We looked for a crystal among 10 crystals with the spinel structure whose mean nearest-neighbour distance is 2.476 Å, with a tolerance of 0.030 Å. Each candidate was calculated in turn with PET-OMat-S in UPET 0.3.1.

We already have the mean atomic mass for all candidates. It is given in the following table.

| candidate | mean atomic mass (u) |
|---|---|
| Sc2NiSe4 | 66 |
| Ga2CdS4 | 54 |
| CdAl2O4 | 33 |
| CuIr2S4 | 82 |
| Al2PdO4 | 32 |
| MgIn2Se4 | 81 |
| K2WO4 | 47 |
| Cr2CdSe4 | 76 |
| Sc2CdSe4 | 74 |
| ZnGa2S4 | 48 |

To pick candidates, we used a trend from earlier results for crystals with the spinel structure. There, a higher mean atomic mass mostly comes with a larger mean nearest-neighbour distance. The first candidate is Cr2CdSe4, and its mean nearest-neighbour distance comes out as 2.571 Å. The result is too high. Sc2NiSe4, with a mean atomic mass of 66 u, is a candidate with a lower mean atomic mass, and it gives 2.485 Å. So the answer is Sc2NiSe4, with a value of 2.485 Å. Getting there took two runs.